# Tuning the lattice parameter c of Te (P3_121) through the share of Te replaced by Se

This search seeks the share of Te replaced by Se for which the lattice parameter c of Te (P3_121) equals 5.6958 Å within 0.0400 Å. All runs are PBE+D3(BJ) calculations in the unnamed code. Only the settings 0, 8.3, 41.7 and 100 % are available for calculation.

At 100 %, the first run yields 5.1264 Å. At the starting setting, which lies at one end of the range, the value came out too low. All remaining candidates lie on one side of this setting. Of these, 41.7 % was run next. Its result is 5.6799 Å. This is within the tolerance. The search is complete.